Target: a strain normal to the plane of 0.381 % ± 0.090 % for BaTi2PbO6 (Amm2). Runs with PBE in SIESTA 5.4.2 vary the biaxial strain in the (001) plane until the target is met. Runs are possible only at -1.5, -0.75, +0.75 and +1.5 %.

Starting at +1.5 %, the calculation returns -0.796 %. Because a crystal that is stretched in a plane usually gets thinner across it, a value that is too low calls for a step toward -0.75 %. That run yields 0.443 %. The value falls within the tolerance. No further run is needed.